Among 12 crystals that contain tantalum, I look for one whose density is 10.96 g/cm³ within 0.20 g/cm³. Each candidate gets its own PBE calculation in CP2K 2026.2. For every candidate, the mean atomic mass is known in advance and given below.

| candidate | mean atomic mass (u) |
|---|---|
| ScTaPb2O6 (Fm-3m) | 73.63 |
| ZrTaC2 (R3m) | 74.05 |
| ZrTaC2 (P-3m1) | 74.05 |
| Ta2WCN2 (P3m1) | 97.63 |
| TiTaVC3 (I4mm) | 52.63 |
| Ta3V7Ge6 (P-62m) | 83.45 |
| Ta2NbC3 (Immm) | 81.81 |
| MgTa2O6 (P4_2/mnm) | 53.58 |
| TaPdGe (P4/nmm) | 120.00 |
| HfTaWC3 (P3m1) | 96.55 |
| HfTa2Nb4N7 (C2/m) | 72.15 |
| HfTa3C4 (Pm-3m) | 96.17 |

For crystals that contain tantalum, earlier results link a higher mean atomic mass to a higher density in most cases. I pick candidates with this in mind.

The first candidate is Ta2WCN2, with a density of 15.12 g/cm³.

That is too high, so I take a crystal with a lower mean atomic mass next: HfTa2Nb4N7, whose mean atomic mass is 72.15 u. It gives 11.00 g/cm³.

That matches the target of 10.96 g/cm³ within the tolerance, and I stop after two runs.